### Hunting for a particular bulk modulus among crystals of three elements

Calculations with SevenNet-0+D3(BJ) in SevenNet, made one candidate at a time, are used to find which of 13 crystals of three elements reaches a bulk modulus of 32.7 GPa, within 5.0 GPa.

Here are the candidates alongside their mean nearest-neighbour distance, as found in earlier calculations.

```
candidate          mean nearest-neighbour distance (Å)
Sr2I2O (Cmmm)                                    2.885
CdTiO3 (R3c)                                     1.946
TaSbBr8 (P2/m)                                   2.567
Hf3Se2S4 (P-3m1)                                 2.565
SbI3F8 (P-1)                                     2.009
BaSrF4 (Fd-3m)                                   2.582
Zn5SeS4 (Imm2)                                   2.342
Ga2SeS (P-6m2)                                   2.403
MgZnF4 (P-42_1m)                                 2.008
Mo2TeSe3 (P-3m1)                                 2.569
MgZn6O7 (R3m)                                    1.987
LiBiO3 (R-3c)                                    1.950
Sb4Se3S3 (Pmn2_1)                                2.622
```

For crystals of three elements, past results indicate that the mean nearest-neighbour distance and the bulk modulus tend to move in opposite directions. A larger mean nearest-neighbour distance therefore points to a lower bulk modulus, which informs the next choice.

We start with Mo2TeSe3, which gives 59.3 GPa.

Since the value is above the target, a crystal with a larger mean nearest-neighbour distance comes next. Sr2I2O, whose mean nearest-neighbour distance is 2.885 Å, yields 33.2 GPa.

That settles it: this is the crystal that meets the target of 32.7 GPa.